Goal of this workflow: a mean nearest-neighbour distance of 2.6164 Å (within 0.0005 Å) for GaIn3Se4 (P3m1), reached by adjusting the strain along [11-20] under uniaxial stress. Each run is a PET-OMat-S+D3(BJ) calculation in UPET. You can choose from -2.4, -1.6, -0.8 and 0 %. Other settings cannot be run.

We start at 0 % and get 2.6200 Å. So far the value is too high, and stretching a crystal usually moves its atoms apart. That points to −0.8 % as the next setting, and it gives 2.6162 Å. That is close enough to 2.6164 Å, and the search ends after two runs.